A crystal with a specified maximum zone-centre phonon frequency without LO shift from among crystals of four elements

We sought which of 11 crystals of four elements has a maximum zone-centre phonon frequency without LO shift of 325.49 cm⁻¹, within 10.00 cm⁻¹, calculating the maximum zone-centre phonon frequency without LO shift one candidate at a time with PET-OMAD-S in UPET. The following table collects the bulk moduli of the candidates, which are known from earlier calculations.

| candidate | structure | bulk modulus (GPa) |
|---|---|---|
| HfTi3Si2Ge2 | Pmm2 | 126 |
| TaVWN3 | Amm2 | 331 |
| MgHg2SeS2 | I-4m2 | 54 |
| YSc3AlN5 | Cm | 190 |
| Zn2Cd2SeS3 | P3m1 | 63 |
| Al2B2Sb3As | R3m | 68 |
| Cd2Hg2SeS3 | P3m1 | 56 |
| Ba2Ag2CS | P-6m2 | 54 |
| NaAgHgTe2 | P-4m2 | 37 |
| HfTaCN | P4/mmm | 272 |
| Ti2NbMoSi4 | Pmm2 | 161 |

Among crystals of four elements, a higher bulk modulus has mostly gone with a higher maximum zone-centre phonon frequency without LO shift in earlier results, and the choice of candidates is guided by this. The search starts with TaVWN3, which yields a maximum zone-centre phonon frequency without LO shift of 607.03 cm⁻¹. As the result is too high, Ti2NbMoSi4 was taken next because of its lower bulk modulus, 161 GPa, and it gives 435.60 cm⁻¹. With the result above the target, we turned to Al2B2Sb3As, whose bulk modulus of 68 GPa is lower, and found 582.86 cm⁻¹. This result for Al2B2Sb3As goes against the rule of thumb, moving away from the target, and so the bulk modulus cannot be all that matters. Being too high, this led us to a candidate with a lower bulk modulus, namely NaAgHgTe2 (37 GPa), for which the calculation gives 197.17 cm⁻¹. Since the result falls short of the target, we moved to a higher bulk modulus and calculated Zn2Cd2SeS3 (63 GPa), obtaining 329.68 cm⁻¹. With this result, the search has found the crystal it was looking for, after five runs.